Memo: strain along [010] under uniaxial stress needed to reach a target density for Mn2Fe3 (Fmmm)

The task is to locate the strain along [010] under uniaxial stress at which Mn2Fe3 (Fmmm) reaches a density of 8.15 g/cm³, with a tolerance of 0.01 g/cm³. Calculations were done with PET-OMat-S in UPET 0.3.1. Only the following settings can be checked: -2.4, -1.2, 0, +1.2 and +2.4 %.

First, at -2.4 %: 8.24 g/cm³. The value so far is too high. Since stretching a crystal usually lowers its density, the next run moves to -1.2 %, which gives 8.20 g/cm³.

The next setting comes from a straight line through the last two runs, which hits the target at roughly +0.3 %. Nearest available is 0 %, with 8.15 g/cm³. This lies within tolerance of the target of 8.15 g/cm³, and the search ends after three runs.